Calculations with r2SCAN in GPAW are used to answer one question: at which biaxial strain in the (110) plane does ZrGeO4 (I-4m2) reach a mean nearest-neighbour distance of 1.945 Å, within 0.002 Å? Runs can only be made at -1.5, 0, +1.5 and +3 %.

Our first run is at -1.5 %. It yields 1.915 Å.

Here the result is too low. Since stretching a crystal usually moves its atoms apart, we can tell where to look rather than guess. The next run uses +1.5 %, and it yields 1.935 Å.

The last two runs define a straight line. It meets the target at about +3.0 %, so we take the nearest setting, +3 %. The result is 1.946 Å.

At +3 % we obtain 1.946 Å, and the target is met. In total the search took three runs.